Here the share of C replaced by B is varied until the lattice parameter b of Ta3NbC2 (P2/m) comes to 3.1023 Å, allowing 0.0003 Å either way. Each run is a PBEsol calculation in VASP. Only the following settings can be run: 0, 6.25, 12.5 and 25 %.

I started at 12.5 %, which gives 3.1055 Å. This is too high. One run does not show which direction to move in, so the second run is at 0 %, giving 3.1014 Å. The target lies between the results at 0 % and 12.5 %, so the next run is at 6.25 %, between the two. It gives 3.1022 Å. That is within tolerance of the target, so the search stops here.